# NbW2Mo3 (Cmm2): biaxial strain in the (010) plane needed for a given strain normal to the plane

Target: a strain normal to the plane of -2.35 % (within 0.20 %) for NbW2Mo3 (Cmm2). The biaxial strain in the (010) plane is varied and each setting is calculated with PET-MAD-S 1.6 in UPET. Calculations are available only at -3, -1.5, +1.5 and +3 %.

First run: -1.5 %, giving 1.11 %. The last result is too high. As a crystal that is stretched in a plane usually gets thinner across it, the next candidate is +3 %, whose run gives -2.27 %. This satisfies the tolerance. No more settings are tried.